## Finding the biaxial strain in the (11-20) plane that gives ZnTe (wurtzite) a chosen volume per atom

We asked at which biaxial strain in the (11-20) plane the volume per atom of ZnTe (wurtzite) reaches 29.852 Å³, to within 0.050 Å³, and answered this with CHGNet 0.3.0 calculations in the chgnet package. Only the settings -3, -1.5, 0, +1.5 and +3 % are accessible in these calculations.

At -3 %, the first calculation yields 29.239 Å³. At this point the value is too low. It is known that stretching a crystal usually gives it more volume. Following this, we chose -1.5 %, which gives 29.466 Å³. The linear estimate based on the last two runs is about +1.1 %. At +1.5 %, the nearest setting available, the result is 29.887 Å³. That result lies within the tolerance, so the search stops after three runs.

The following table gives the complete list of runs, kept in the order in which they were done.

```json
[
  {"strain (%)": -3, "volume per atom (Å³)": 29.239},
  {"strain (%)": -1.5, "volume per atom (Å³)": 29.466},
  {"strain (%)": 1.5, "volume per atom (Å³)": 29.887}
]
```